Screening crystals of space group C222 by minimum direct gap

The target is a minimum direct gap of 4.5 eV with a tolerance of 0.3 eV, among 13 crystals of space group C222. Calculations use GLLB-SC in GPAW, one candidate at a time. All structures were taken from an earlier relaxation with PBE. The candidates and their known mean atomic masses:

| candidate | mean atomic mass (u) |
|---|---|
| Ga6P5N | 48.93 |
| Ti2SnO6 | 34.49 |
| Ti2GeO6 | 29.37 |
| Y2TaNbO8 | 48.30 |
| HfSi2O6 | 36.74 |
| TiSi2O6 | 22.23 |
| Zn3SeS2 | 56.54 |
| ZrSi2O6 | 27.04 |
| Si2SnO6 | 30.10 |
| ZrGe3O8 | 36.43 |
| GaAlAs2 | 61.64 |
| Si2GeO6 | 24.98 |
| Ti2CO6 | 22.64 |

Among crystals of space group C222, a higher mean atomic mass has mostly gone with a smaller minimum direct gap in earlier results, and the search uses this.

The search starts with Si2SnO6, which yields 6.2 eV.

This is too high, so the next candidate has a higher mean atomic mass: HfSi2O6, at 36.74 u. It gives 9.3 eV.

The result for HfSi2O6 moved away from the target, against the rule of thumb, so the mean atomic mass is not all that counts. The search continues. Since the value exceeds the target, we pick GaAlAs2, with a higher mean atomic mass of 61.64 u. Its result is 1.7 eV.

A straight line through the two latest results reaches the target at a mean atomic mass near 52.47 u. Ga6P5N has the closest mean atomic mass of the remaining crystals, 48.93 u, and yields 1.5 eV.

Ga6P5N goes against the rule of thumb, since its result lies further from the target. The mean atomic mass alone does not decide the outcome. To raise the value, the next choice has a lower mean atomic mass: Y2TaNbO8, with 48.30 u, giving 4.4 eV.

This crystal is the match, and the search concludes.